Here the target is a Fermi velocity of 5.60 ×10⁵ m/s, within 0.20 ×10⁵ m/s. There are 10 crystals of space group P4/mmm to choose from. We work through them one at a time with PBEsol in VASP 6.6.1.

Earlier calculations give the mean nearest-neighbour distance of each candidate. They are listed below.

| candidate | mean nearest-neighbour distance (Å) |
|---|---|
| AlFe2Ir | 2.55 |
| CuMo | 2.56 |
| InTlSb2 | 3.13 |
| NiHg | 2.68 |
| SrMg2Tl | 3.22 |
| NbIr | 2.78 |
| PbBi | 3.46 |
| NbAl2Co | 2.71 |
| MgFeCo2 | 2.45 |
| NbMo3 | 2.74 |

Among crystals of space group P4/mmm, a larger mean nearest-neighbour distance mostly goes with a higher Fermi velocity. We use this to choose the next candidate.

The first candidate is MgFeCo2. Its Fermi velocity comes out at 2.31 ×10⁵ m/s.

A larger mean nearest-neighbour distance should bring the value up. So we try NbIr, at 2.78 Å. The result is 6.23 ×10⁵ m/s.

The last two results, joined by a straight line, point to a mean nearest-neighbour distance of roughly 2.73 Å. Next: NbMo3 (2.74 Å), result 7.32 ×10⁵ m/s.

NbMo3 does not follow the rule of thumb. Its result is further from the target. Other things besides the mean nearest-neighbour distance matter, so we press on. A smaller mean nearest-neighbour distance should bring the value down. So we try AlFe2Ir, at 2.55 Å. The result is 2.14 ×10⁵ m/s.

Drawing a straight line through the last two results suggests a mean nearest-neighbour distance of about 2.68 Å. Next is NiHg, which comes nearest with 2.68 Å. It returns 5.45 ×10⁵ m/s.

That is the crystal we wanted. It took five runs.